Pressure needed for the target lattice parameter c of HC2 (P2_1/c)

This report tracks a search for the pressure that brings the lattice parameter c of HC2 (P2_1/c) to 15.042 Å within 0.050 Å, using r2SCAN+D3(BJ) in the unnamed plane-wave code. Runs are possible only at 0, 1, 2 and 3 GPa.

The first result, at 0 GPa, is 15.812 Å. So far the result is too high, and pressure usually shortens the lattice parameters. The search therefore moves to 2 GPa, giving 15.065 Å. This is close enough to the target, and the search ends after two runs.